At which pressure does the lattice parameter c of CoNiMo2Si8 (P2/m) reach 7.91 Å, within 0.01 Å? This section answers the question with MACE-MPA-0 calculations in MACE. Calculations are available only at 0, 4, 8 and 12 GPa.

The initial run is made at 0 GPa and gives 7.96 Å. It is known that pressure usually shortens the lattice parameters. Given a result that is too high, the search continued with 4 GPa, which gave 7.91 Å. This meets the target 7.91 Å within the tolerance, and no further run is needed.